Which of 13 crystals of three elements has a band gap of 1.2 eV, within 0.1 eV? The band gap is calculated for one candidate at a time, with PBE+D3 in Quantum ESPRESSO 7.5. Structural relaxation was carried out beforehand, with PBE.

The table below lists the candidates together with their mean atomic mass, which is already known.

```json
[
  {"candidate": "Cd2AsBr", "structure": "P3m1", "mean atomic mass (u)": 94.91},
  {"candidate": "GaIn5Sb6", "structure": "P3m1", "mean atomic mass (u)": 114.53},
  {"candidate": "MgZnO2", "structure": "P-4m2", "mean atomic mass (u)": 30.42},
  {"candidate": "GaIn5P6", "structure": "P3m1", "mean atomic mass (u)": 69.14},
  {"candidate": "In2AsP", "structure": "P3m1", "mean atomic mass (u)": 83.88},
  {"candidate": "AlInO3", "structure": "R3c", "mean atomic mass (u)": 37.96},
  {"candidate": "NaLi2Si", "structure": "I4/mmm", "mean atomic mass (u)": 16.24},
  {"candidate": "Li3PO4", "structure": "Pmn2_1", "mean atomic mass (u)": 14.47},
  {"candidate": "GaInAs2", "structure": "P3m1", "mean atomic mass (u)": 83.60},
  {"candidate": "Ga2PCl", "structure": "Pmn2_1", "mean atomic mass (u)": 51.47},
  {"candidate": "In2PCl", "structure": "Pmn2_1", "mean atomic mass (u)": 74.02},
  {"candidate": "Al2PCl", "structure": "Pmn2_1", "mean atomic mass (u)": 30.10},
  {"candidate": "MgZn3O4", "structure": "Pmn2_1", "mean atomic mass (u)": 35.56}
]
```

For crystals of three elements, earlier results indicate that a higher mean atomic mass mostly goes with a smaller band gap, and the choice of candidates is guided by this.

The first candidate is Ga2PCl, and its band gap comes out as 0.3 eV. The value is below the target, which points to a lower mean atomic mass. Accordingly, MgZn3O4 (mean atomic mass 35.56 u) is calculated and gives 1.2 eV. This crystal is therefore the one that was sought, and the search ends here.